**Which pressure sets the band gap of AlGa7N8 (Cm) to a given value**

The aim is the pressure at which AlGa7N8 (Cm) has a band gap of 3.505 eV (tolerance 0.010 eV). Runs were done with mBJ in VASP. The structures had been relaxed with r2SCAN beforehand. There are no runs outside 0, 2, 4, 6 and 8 GPa, so intermediate settings cannot be checked.

At 0 GPa the result is 3.297 eV. Result of the first run is too low, and it was taken at the outermost setting. The search therefore continues on the only side left, with 2 GPa, giving 3.359 eV. From a linear estimate the target lies at about 6.7 GPa, so next is 6 GPa, the closest available. It gives 3.475 eV. Not far enough yet, so further along at 8 GPa. Result: 3.530 eV. Neither 6 GPa nor 8 GPa gets within the tolerance, although the two are neighbours and their results enclose 3.505 eV. Closest: 8 GPa (3.530 eV). If the value varied linearly between them, the target would be reached at about 7.1 GPa.

The table below lists every run from this procedure in the order it was carried out.

```
pressure (GPa)	band gap (eV)
0	3.297
2	3.359
6	3.475
8	3.530
```